### Matching a chosen surface energy within a set of films with (10-10) faces

We calculate the surface energy of 12 films with (10-10) faces with PBEsol in GPAW, one candidate at a time, until one comes within 0.08 J/m² of 0.64 J/m².

Earlier calculations give the mean nearest-neighbour distance of all candidates, collected in the following table.

| candidate | crystal structure | film | mean nearest-neighbour distance (Å) |
|---|---|---|---|
| Na3Bi(10-10) | P6_3/mmc | 14.0 Å | 3.038 |
| Ti2NbAl3(10-10) | P-3m1 | 3.9 Å | 2.672 |
| Al3CoNi2(10-10) | P-3m1 | 10.5 Å | 2.408 |
| CsICl2(10-10) | R-3m | 3.6 Å | 2.732 |
| NaS(10-10) | P-62m | 17.5 Å | 2.471 |
| ZrSiC2(10-10) | P6_3mc | 5.7 Å | 1.903 |
| CrPtTe4(10-10) | P-3m1 | 13.7 Å | 2.631 |
| GaSb(10-10) | wurtzite | 11.2 Å | 2.618 |
| GaAs(10-10) | wurtzite | 13.9 Å | 2.438 |
| AlN(10-10) | wurtzite | 5.4 Å | 1.801 |
| HgTe(10-10) | wurtzite | 4.0 Å | 2.752 |
| Li5Mg(10-10) | P-62m | 18.3 Å | 3.007 |

In earlier results for films with (10-10) faces, the surface energy was mostly lower where the mean nearest-neighbour distance was larger. We use that to pick the next candidate.

The first candidate is AlN(10-10), and its surface energy comes out at 2.18 J/m². The result is above the target. Next is NaS(10-10), whose mean nearest-neighbour distance is larger at 2.471 Å, and it comes out at 0.48 J/m². Going by a straight line through the last two points, the target should sit at a mean nearest-neighbour distance of about 2.408 Å. The best match still available is Al3CoNi2(10-10), with 2.408 Å. Its result is 2.25 J/m². Too high, so we pick a candidate with a larger mean nearest-neighbour distance. GaAs(10-10) has 2.438 Å and gives 0.59 J/m². This is the crystal we were looking for, and the search ends here.